The aim is to find, among 9 crystals that contain hydrogen, one with a density of states near the Fermi level of 0.16 states/eV per atom, within 0.01 states/eV per atom. Candidates are calculated one by one with LDA in GPAW. The crystal structures were relaxed beforehand with rev-vdW-DF2. The table lists the known mean atomic mass of each candidate.

```
candidate	structure	mean atomic mass (u)
CoPbH3	Cmcm	53.83
CdCuH2F2	Cmmm	35.99
AuBiH4	Cmmm	68.33
GeH4	Pmma	15.33
CoSnH3	Cmcm	36.13
SnPbH8	Amm2	33.40
SnPbSbH	Amm2	112.17
CdHgH2F2	Cmmm	58.84
GePbH8	Amm2	28.79
```

Earlier results for crystals that contain hydrogen show that a higher mean atomic mass mostly goes with a higher density of states near the Fermi level. This guides the choice. The first candidate is SnPbSbH, with a density of states near the Fermi level of 0.40 states/eV per atom. This is too high, so the next candidate has a lower mean atomic mass: CdHgH2F2, at 58.84 u. It gives 0.16 states/eV per atom. That matches the target of 0.16 states/eV per atom, so this is the crystal sought. The search ends after two runs.